At which thickness of a film with (11-20) faces does the band gap of Zn2SeS (P3m1) come to 3.47 eV, within 0.04 eV? This is answered with r2SCAN in VASP. The available runs are limited to 3.9, 5.8, 7.8 and 9.7 Å.

A first run is made at 9.7 Å. The result is 2.73 eV. Too low a result at the end of the range leaves only one direction open. The first run gave such a result. The next run therefore uses 5.8 Å. It yields 3.02 eV.

The value moved toward the target but did not reach it. So the next run is at 3.9 Å, further along. It gives 3.45 eV. This lies close enough to the target of 3.47 eV. The search stops after three runs.